Target: a band gap of 3.236 eV, within 0.200 eV, among 12 crystals of three elements. Candidates are computed in turn with HSE06+D3(BJ) in the unnamed plane-wave code. Relaxation of the structures was done earlier with r2SCAN+D3(BJ), not with the method used here. Each candidate's mean atomic mass is known beforehand and listed below.

```
candidate,structure,mean atomic mass (u)
MgH6C2,P2_1/c,6
HfTiS4,P-3m1,59
AuC2N3,Cmcm,44
CuC2N3,Cmcm,22
AgC2N3,Cmcm,29
H8C16O3,P2_12_12_1,9
Zr3TiTe8,R-3m,112
Al2GaTe3,C2/m,84
H8Se3C16,P2_12_12_1,16
CaH6C2,P2_1/c,8
HfTeSe,C2/m,128
Zr2Te3Se,P-3m1,107
```

Earlier results for crystals of three elements show that a higher mean atomic mass mostly goes with a smaller band gap, which guides the choice.

The first candidate, Zr2Te3Se, gives 0.000 eV. The result is too low. Next comes CuC2N3, whose mean atomic mass is lower (22 u). It gives 3.437 eV. The linear estimate from the last two results is a mean atomic mass of about 27 u. The closest remaining candidate is AgC2N3, at 29 u: 3.979 eV. Moving away from the target, AgC2N3 shows that mean atomic mass is not the only factor. The search goes on. To come down, the next choice is AuC2N3, whose mean atomic mass of 44 u is higher. It gives 3.154 eV. With 3.154 eV, AuC2N3 meets the target of 3.236 eV after four runs.